At which pressure does the density of CsHf2InO6 (P4/mmm) reach 8.50 g/cm³, within 0.02 g/cm³? Calculations with MACE-MPA-0 in MACE answer this. The possible settings are 0, 3, 6 and 9 GPa, and no others.

At 0 GPa, the starting value is 8.01 g/cm³. Because pressure raises the density, a result that is too low points to 3 GPa. That run gives 8.18 g/cm³. A straight line through the last two runs reaches the target near 8.6 GPa. The nearest available setting, 9 GPa, gives 8.49 g/cm³. That matches 8.50 g/cm³ within tolerance, so the search stops here, after three runs.